A screen of crystals that contain iodine by band gap

To find a crystal with a band gap of 3.24 eV within 0.20 eV among 10 crystals that contain iodine, candidates are calculated one after another with LDA (VWN) in FLEUR. The crystal structures had been relaxed beforehand with PBE. The table gives the known mean atomic mass of every candidate.

\begin{tabular}{lrr}
\hline
candidate & structure & mean atomic mass (u) \\
\hline
CsGeI2Br & Pmmm & 107.8 \\
Cs2InAuI6 & P4/mmm & 133.9 \\
Li3AuI4 & I4/mmm & 90.7 \\
BaIF & P4/nmm & 94.4 \\
Cs2InAgI6 & Fm-3m & 125.0 \\
KAgIBr & R3m & 88.4 \\
Rb2InAuI6 & P4/mmm & 124.4 \\
RbGeI3 & cubic perovskite & 107.8 \\
BaSrI2F2 & Imma & 86.1 \\
SrMgI4 & R-3m & 103.3 \\
\hline
\end{tabular}

Within crystals that contain iodine, those with a higher mean atomic mass have mostly shown a smaller band gap in earlier results, and the selection follows this rule.

The search opens with Li3AuI4, at 0.00 eV. This is too low, so a crystal with a lower mean atomic mass is next: BaSrI2F2, with 86.1 u. It gives 3.92 eV. The last two results, taken along a straight line, suggest a mean atomic mass of roughly 86.9 u. Among the candidates left, KAgIBr with 88.4 u is the closest match and gives 1.83 eV. After three runs, the search stops short of its aim. The accumulated results and the guiding rule place the mean atomic mass of the wanted crystal between 86.1 u and 88.4 u. None of the remaining candidates lies in that interval, and the nearest value obtained was 3.92 eV, for BaSrI2F2.